### Finding the share of In replaced by Al that gives ScIn3O6 (R3) its wanted effective electron mass

This search asks at which share of In replaced by Al ScIn3O6 (R3) reaches an effective electron mass of 1.341 mₑ, within 0.400 mₑ. GPAW with PBE supplies the values. PBEsol provides the relaxed crystal structures that these calculations start from. Only the settings 0, 33.3, 66.7 and 100 % are available for a run, and the search stays within them.

The search begins at 66.7 %, which gives 0.422 mₑ. This is too low, and a single run does not show which way to go. A second run at 33.3 % gives 0.313 mₑ. The last step goes the wrong way, so the next run lies on the other side, at 100 %. It gives 2.561 mₑ. The target of 1.341 mₑ lies between the results for 66.7 % and 100 %, two neighbouring settings, but neither result falls within the tolerance. The closest is 66.7 %, with 0.422 mₑ. A straight line between the two results reaches the target at about 81 %.

The table below lists every run described above, in the order in which we make them.

```
share replaced (%)  electron mass (mₑ)
66.7                             0.422
33.3                             0.313
100                              2.561
```